### Finding the biaxial strain in its plane that gives GeSe (single layer) the electron affinity we want

I searched for the biaxial strain in its plane at which the electron affinity of GeSe (single layer) is 3.42 eV, give or take 0.01 eV, using MS2 in GPAW. For the geometries, I used structures relaxed with PBEsol. Only 0, +0.75, +1.5 and +3 % are available as settings for these runs.

Starting at +1.5 %, the calculation gave 3.44 eV.

Too high, but with only one run I couldn't tell which way to move. A second run at +0.75 % gave 3.38 eV. Neither of the adjacent settings +0.75 % and +1.5 % gets within the tolerance, although 3.42 eV lies between what they give. The best of them is +1.5 %, with 3.44 eV. By linear interpolation the target would be reached at about +1.25 %, which is not one of the available settings.